For RuO2 (rutile), the aim is a transverse strain of -0.255 %, within 0.050 %, and the strain along [001] under uniaxial stress needed for it is sought through calculations with SevenNet-l3i5 in SevenNet. Runs could be performed at -1, -0.5, +0.5 and +1 % and at no other settings.

To begin with, a run at +1 % gives -0.465 %. The value so far was too low. Since a crystal that is stretched in one direction usually shrinks across it, the next run moved to -0.5 %, which gave 0.234 %. Drawing a straight line through the last two results puts the target near +0.55 %, so the next run is at +0.5 %, the closest setting available. It gives -0.239 %. Since this is within the tolerance of the target value, the search was complete after three runs.